We search 14 crystals that contain caesium for a refractive index of 1.977, within 0.030, calculating one candidate at a time with PBE in VASP. Previous calculations supply the following values of minimum direct gap:

| candidate | minimum direct gap (eV) |
|---|---|
| CsMgF3 (cubic perovskite) | 6.699 |
| CsCaBr3 (cubic perovskite) | 4.633 |
| Cs2AgBiCl6 (Fm-3m) | 2.782 |
| Cs2HfCl6 (Fm-3m) | 4.254 |
| Cs2LiYCl6 (Fm-3m) | 4.950 |
| CsSrI3 (cubic perovskite) | 3.847 |
| CsI (CsCl type) | 3.766 |
| Cs3Sb2I9 (P-3m1) | 1.566 |
| CsScPBr (R3m) | 1.848 |
| CsCdF3 (cubic perovskite) | 4.135 |
| CsRbICl (P4mm) | 4.059 |
| CsNa2BO3 (Pmmn) | 3.350 |
| CsHgF3 (cubic perovskite) | 2.392 |
| CsClO3 (R3m) | 5.386 |

For crystals that contain caesium, previous calculations show a trend: as the minimum direct gap rises, the refractive index mostly falls. A larger minimum direct gap therefore suggests a lower refractive index.

The calculation for CsSrI3, the first candidate, gives 1.758.

Too low. The next candidate should have a smaller minimum direct gap, so we take Cs2AgBiCl6 (2.782 eV). Its result is 1.998.

With a value this close to the target of 1.977, this crystal is the answer, found after two runs.